Target: lattice parameter a of 3.3178 Å for BSbP2 (P3m1), within 0.0020 Å. Setting to vary: pressure. Calculations with rev-vdW-DF2 in VASP. Settings are limited to 0, 1.5, 3 and 4.5 GPa. Other values cannot be run.

At 0 GPa the value is 3.3673 Å.

The result is too high. From physics, pressure usually shortens the lattice parameters. So the search goes to 1.5 GPa. It gives 3.3481 Å.

By a straight line through the last two points, the target lies at about 3.9 GPa. The run at 4.5 GPa, the closest setting available, gives 3.3175 Å.

Close enough to 3.3178 Å. Search done after three runs.